The Debye temperature of crystals that contain carbon: locating a crystal with a wanted value

The task is to find which of 14 crystals that contain carbon has a Debye temperature of 382.12 K, within 20.00 K. For this, the Debye temperature of one candidate after another is calculated with PBEsol, using the unnamed code.

The mean atomic mass of each candidate is already known and is listed in the following table.

| candidate | structure | mean atomic mass (u) |
|---|---|---|
| NbVBC | R3m | 42 |
| Zr2CN | P4/mmm | 52 |
| ZrHf2C2N | P-3m1 | 81 |
| V2AlC | R3m | 35 |
| Ru4Si3C | R3 | 63 |
| Hf2AlC | R-3m | 99 |
| Ge7C | Pmn2_1 | 65 |
| TaMoCO | P3m1 | 76 |
| HfTiAsC | P4/mmm | 78 |
| Si13C | R3 | 27 |
| TiNbC2 | I4_1/amd | 41 |
| Zr2HfC2N | P3m1 | 66 |
| Ti2VC2N | I4mm | 31 |
| TaWC | P3m1 | 126 |

From earlier results it is known that, for crystals that contain carbon, the Debye temperature is mostly lower when the mean atomic mass is higher. This rule, which is limited to crystals that contain carbon, is followed here. The calculation is first made for Zr2HfC2N, giving 651.36 K. The result lies above the target. For this reason Hf2AlC is taken next, as its mean atomic mass is higher (99 u). A value of 399.15 K is obtained. The target, 382.12 K, is met within the tolerance, so the search ends with this crystal after two runs.